## Finding the pressure that gives GaInO3 (C2/m) a chosen mean nearest-neighbour distance

For GaInO3 (C2/m), the mean nearest-neighbour distance is to reach 1.9616 Å, within 0.0010 Å. The pressure needed for this is found with PET-OMAD-S calculations in UPET. The calculations cover only the settings 0, 2, 4, 6 and 8 GPa.

At 8 GPa, the first run gives 1.9500 Å.

So far the value is too low. It is known that pressure usually brings the atoms closer together. The search therefore moves to 4 GPa, which gives 1.9609 Å.

This lies close enough to the target of 1.9616 Å. The search stops after two runs.